# Finding the biaxial strain in the (11-20) plane at which Hf3Sn3N8 (R-3m) reaches a target strain normal to the plane

Target: a strain normal to the plane of −0.559 % for Hf3Sn3N8 (R-3m), with a tolerance of 0.100 %. We vary the biaxial strain in the (11-20) plane and calculate each case with PBE in CP2K. The available runs are at -2, -1, +1 and +2 % only.

The first calculation is at −1 %, and it gives 0.599 %.

We are too high at the moment. We know that a crystal that is stretched in a plane usually gets thinner across it. That points to +1 %, which gives −0.552 %. That lands within the tolerance around the target −0.559 %, and we stop.